The task is to find which of 12 crystals that contain nitrogen has a minimum direct gap of 1.6 eV, within 0.1 eV. The minimum direct gap is computed with RPBE in Quantum ESPRESSO, one candidate at a time. Keep in mind that the geometries come from an earlier relaxation with PBEsol.

Each candidate's mean atomic mass is known beforehand and appears in the table below.

| candidate | structure | mean atomic mass (u) |
|---|---|---|
| Si2GeN4 | P2_1/m | 26 |
| Sn2CN4 | Aea2 | 44 |
| InBN2 | P3m1 | 38 |
| Ge2SiN4 | spinel | 33 |
| Si2PbN4 | P2_1/m | 46 |
| Si2CN4 | P2_1/m | 18 |
| GaInN2 | R3m | 53 |
| ScAlInN3 | Cm | 38 |
| Rb2S3N2O3 | Pm | 34 |
| YGa3N4 | P-43m | 44 |
| YAl2InN4 | P2/m | 39 |
| NaNO3 | R-3c | 17 |

Among crystals that contain nitrogen, a higher mean atomic mass has mostly gone with a smaller minimum direct gap in earlier results, and this guides which candidate to try next.

The first candidate is Si2PbN4, and its minimum direct gap comes out at 1.1 eV.

Since the value is too low, the next choice is YAl2InN4, whose mean atomic mass of 39 u is lower. It yields 1.6 eV.

That meets the requirement, and this crystal is the one the search was after. The search took two runs.